## Searching crystals of the CsCl type for one with the wanted density of states near the Fermi level

Here is how I searched 11 crystals of the CsCl type for a density of states near the Fermi level of 1.4 states/eV per atom, to within 0.1 states/eV per atom. Each candidate was calculated separately with LAK in VASP. The structures themselves come from an earlier relaxation with PBEsol. The table below gives the mean atomic mass of each candidate, known before the search.

```
candidate  mean atomic mass (u)
FePt                        125
FeCo                         57
TaAl                        104
CoNi                         59
GaIn                         92
PtIr                        194
MgAg                         66
MnMo                         75
CoPt                        127
TiAu                        122
NiPt                        127
```

Among crystals of the CsCl type, a higher mean atomic mass has mostly gone with a higher density of states near the Fermi level in earlier results. I let that steer which candidate to try.

The first crystal I calculated was TaAl, which gave 0.9 states/eV per atom. As the last result was too low, the search moved to a higher mean atomic mass and took CoPt (127 u), giving 0.7 states/eV per atom. With CoPt I ended up further from the target, which the rule of thumb didn't predict. Other factors besides mean atomic mass must matter. I kept going. As the last result was too low, the search moved to a higher mean atomic mass and took PtIr (194 u), giving 1.4 states/eV per atom. So this is the crystal I was looking for, and I stopped after three runs.